The question here is which of 13 crystals of space group Pmn2_1 has a mean nearest-neighbour distance of 2.4415 Å, within 0.0100 Å. The mean nearest-neighbour distance is calculated with r2SCAN+D3(BJ) in VASP, one candidate at a time.

Below, each candidate is listed with its mean atomic mass, which was known beforehand.

```
candidate  mean atomic mass (u)
AlSbAs2                      75
AlInAs2                      73
WMoTe2Se2                   115
ReMoTe2S2                   100
WMoTe4                      132
ReWTe2S2                    115
GaAlAs2                      62
Mo2Se3S                      77
SnO                          67
WTe2                        146
Sb4Se3S3                     82
Bi2Se2ICl                   123
NbReTe2S2                   100
```

In earlier results for crystals of space group Pmn2_1, the ones with a higher mean atomic mass were mostly also the ones with a larger mean nearest-neighbour distance, and that guided the order of the search.

I started with ReMoTe2S2, which gave 2.4912 Å. Too high, so the search moved to a lower mean atomic mass. The next candidate, Sb4Se3S3 with 82 u, gave 2.5614 Å. With Sb4Se3S3, the result went the wrong way, which shows that the mean atomic mass doesn't decide everything. I continued the search. Since the result is above the target, I moved to a lower mean atomic mass and took GaAlAs2 (62 u), which gave 2.4430 Å. That matches the target of 2.4415 Å within the tolerance, so this is the crystal I was looking for. It took three runs to find it.